We have 12 crystals of two elements. We look for one with a minimum direct gap of 6.360 eV, within 0.200 eV. Each candidate is calculated separately with mBJ, using VASP. The structures used here come from an earlier relaxation with PBE. We start from the mean atomic mass, which is known for all candidates:

```
candidate,structure,mean atomic mass (u)
HfO2,P2_1/c,70.16
SiS2,I-42d,30.74
CaC2,I4/mmm,21.37
Au2S3,Fdd2,98.02
SiO2,C2/c,20.03
Ga2S3,R-3c,47.13
Si3Sn,P3,50.74
SbF3,Fm-3m,44.69
CdF2,Pnma,50.14
NiF2,rutile,32.23
InSb,wurtzite,118.29
GeSe,R3m,75.80
```

To choose, we look at earlier results for crystals of two elements. There, a smaller minimum direct gap mostly goes with a higher mean atomic mass. First we calculate Au2S3. This gives 0.722 eV. We are too low. A crystal with a lower mean atomic mass should help. NiF2 has 32.23 u and gives 6.395 eV. This matches the target of 6.360 eV, so this crystal is the answer.